## Screening films with (110) faces for a target ionisation energy

Task: among 11 films with (110) faces, find one with an ionisation energy of 8.88 eV ± 0.20 eV. Each candidate is calculated separately with PBE0@PBE in GPAW. Structures were relaxed beforehand with PBE.

The band gap of each candidate is known from earlier calculations:

| candidate | crystal structure | film | band gap (eV) |
|---|---|---|---|
| NbBO4(110) | I4_1/amd | 8.9 Å | 5.4 |
| Zn3SO2(110) | Cmc2_1 | 15.5 Å | 3.7 |
| SnS(110) | Pnma | 7.6 Å | 2.3 |
| AgPS3(110) | C2/m | 22.6 Å | 3.3 |
| Cd2As2O7(110) | C2/m | 5.6 Å | 4.5 |
| Al3PN2(110) | Cmc2_1 | 15.1 Å | 4.0 |
| HfSnO4(110) | I4_1/amd | 9.6 Å | 4.3 |
| C(110) | diamond | 12.6 Å, H-capped | 3.4 |
| TlI(110) | rock salt | 15.1 Å | 3.8 |
| Al2O3(110) | C2/m | 11.4 Å | 5.8 |
| GaSb(110) | – | 11 Å, Sb at the surface | 1.6 |

The band gap serves as a guide here, since earlier results for films with (110) faces show that a larger band gap mostly comes with a higher ionisation energy.

Starting with AgPS3(110), the ionisation energy comes out at 6.83 eV. Below the target. Next is Cd2As2O7(110), whose band gap is larger at 4.5 eV, with a result of 9.23 eV. A straight line through the last two results gives a target band gap of about 4.3 eV. HfSnO4(110), at 4.3 eV, is the closest one left and yields 8.83 eV. This is the crystal that was looked for. Total: three runs.